This section searches 11 crystals that contain tin for one with a Debye temperature of 332.00 K, within 10.00 K, calculating one candidate at a time with SevenNet-l3i5 in SevenNet.

For each candidate, earlier calculations provide the mean nearest-neighbour distance:

```
candidate	structure	mean nearest-neighbour distance (Å)
Si3Sn	P-4m2	2.453
Mg2GeSnO6	R3	1.977
Si5Ge6Sn	Cm	2.439
NiCuAg2Sn4	C2/m	2.652
Hf2GeSnO8	P2	1.975
ZrHfGeSnO8	Pm	2.020
Cu5AuSn6	C2/m	2.651
Ba2SrSn3O9	P-3m1	2.248
Si2Ge3Sn	P3m1	2.465
CoRu2Sn	Pm-3m	2.605
FeCoSn2	P2_1	2.638
```

For crystals that contain tin, earlier results point to a trend: a larger mean nearest-neighbour distance mostly comes with a lower Debye temperature. The choice of candidates follows it. The first candidate is Hf2GeSnO8, with a Debye temperature of 438.46 K. For Ba2SrSn3O9, chosen for its larger mean nearest-neighbour distance of 2.248 Å after a result that was too high, the calculation gives 495.94 K. With Ba2SrSn3O9, the result moved away from the target, so factors other than the mean nearest-neighbour distance play a part. The search goes on. Since the result is too high, the next candidate has a larger mean nearest-neighbour distance. CoRu2Sn, with 2.605 Å, gives 229.66 K. According to a straight line through the last two results, the target corresponds to a mean nearest-neighbour distance near 2.468 Å. Si2Ge3Sn, whose mean nearest-neighbour distance of 2.465 Å is closest among those left, yields 290.34 K. From a linear estimate through the last two results, the target lies near a mean nearest-neighbour distance of 2.369 Å. The closest remaining candidate is Si5Ge6Sn, at 2.439 Å, which gives 330.12 K. Since the result falls within the tolerance of the target, this crystal is the answer and the search ends.